Among 10 crystals of three elements, I searched for the one whose shear modulus is 37.3 GPa, with a tolerance of 2.0 GPa. I calculated the shear modulus for each candidate in turn using SevenNet-l3i5 in SevenNet.

I started from earlier calculations of the mean nearest-neighbour distance, which I collected for all candidates in this table:

| candidate | structure | mean nearest-neighbour distance (Å) |
|---|---|---|
| ZrWN2 | P-3m1 | 2.26 |
| CoNi3Ge8 | P4/mmm | 2.44 |
| Al3As2P | Cmc2_1 | 2.41 |
| MnNiP2 | P-3m1 | 2.32 |
| CoPtGe2 | Pmc2_1 | 2.39 |
| Mg2AgAu | P4/mmm | 2.88 |
| TiTaFe2 | Heusler | 2.61 |
| MoSiC2 | P6_3mc | 1.92 |
| Cd2SeS | P3m1 | 2.60 |
| Mg2PbO4 | spinel | 2.11 |

My choice was guided by a trend in earlier results for crystals of three elements: those with a larger mean nearest-neighbour distance mostly have a lower shear modulus. For CoNi3Ge8, the first candidate, I got a shear modulus of 14.7 GPa. To bring the result up, I went to ZrWN2, which has a smaller mean nearest-neighbour distance (2.26 Å). Its result was 108.3 GPa. I drew a straight line through my last two results, which reaches the target at a mean nearest-neighbour distance of roughly 2.40 Å. I therefore chose CoPtGe2, whose mean nearest-neighbour distance is 2.39 Å, and got 37.8 GPa. This crystal matches the target of 37.3 GPa within the tolerance, which ended my search.